Crystals of space group Fm-3m: a search by elastic constant C11

Among 10 crystals of space group Fm-3m, which one has an elastic constant C11 of 110.71 GPa, within 10.00 GPa? I find out with PBEsol calculations in the unnamed code, one crystal at a time. For each candidate, the mean nearest-neighbour distance is known from earlier work, and I collect the values in the following table.

```
candidate   mean nearest-neighbour distance (Å)
Sr2HfPbO6                                  2.23
Ba2TiRuO6                                  2.14
AlRh7                                      2.67
Li6CdBr8                                   2.73
Ba2AlOsSe6                                 2.68
K3Bi                                       3.70
Ba2LiReO6                                  2.10
BaSrMn2O6                                  2.08
Ba2TaAlO6                                  2.14
Ni7Pd                                      2.50
```

In earlier results for crystals of space group Fm-3m, the mean nearest-neighbour distance and the elastic constant C11 mostly move in opposite directions: a larger mean nearest-neighbour distance usually means a lower elastic constant C11. I let this guide the search. For Sr2HfPbO6, the first candidate, I get an elastic constant C11 of 287.30 GPa. Since the value is too high, I move to Li6CdBr8, whose mean nearest-neighbour distance is larger at 2.73 Å. The result is 43.89 GPa. By a straight line through the two latest results, the target should lie at a mean nearest-neighbour distance near 2.59 Å. The remaining crystal closest to this is AlRh7 (2.67 Å). Its result is 412.24 GPa. This is too high, so I take a crystal with a larger mean nearest-neighbour distance next: Ba2AlOsSe6, whose mean nearest-neighbour distance is 2.68 Å. It gives 107.10 GPa. So this crystal is the one I wanted, and I stop here.